A search among crystals that contain zinc for a chosen refractive index

In this section I look among 11 crystals that contain zinc for one whose refractive index is 2.51, to within 0.02. Each candidate was calculated in turn with PBEsol, using the unnamed plane-wave code. I begin with the minimum direct gap of the candidates, known from earlier calculations and given in the table below.

| candidate | structure | minimum direct gap (eV) |
|---|---|---|
| Zn4SiSnO8 | F-43m | 1.38 |
| HfZn2SiO6 | R3 | 3.44 |
| MgZn3Se4 | P3m1 | 1.41 |
| Mg3ZnSe4 | P-43m | 2.08 |
| ZnAlGaSe4 | I-4 | 1.89 |
| Sr2ZnWO6 | I4/m | 3.23 |
| MgZn5S6 | Pmm2 | 2.21 |
| ScZnAlO4 | Imma | 3.38 |
| ZnGa2O4 | spinel | 2.69 |
| MgZn5Se6 | Pmm2 | 1.39 |
| Mg2Zn2CdSe5 | I-4m2 | 1.36 |

Among crystals that contain zinc, a larger minimum direct gap has mostly gone together with a lower refractive index in earlier results, and I let this guide my choice. For Mg3ZnSe4, the first candidate, I obtain 2.31. This is too low, so I turned to a crystal with a smaller minimum direct gap: Zn4SiSnO8, whose minimum direct gap is 1.38 eV. It gives 2.15. With Zn4SiSnO8 the value went the wrong way, against the expected tendency. Clearly the minimum direct gap does not settle the matter alone, and the search goes on. Since the value falls short of the target, the next candidate should have a smaller minimum direct gap. I chose Mg2Zn2CdSe5 (1.36 eV) and obtained 2.51. With this, I have found the crystal sought. The search took three runs.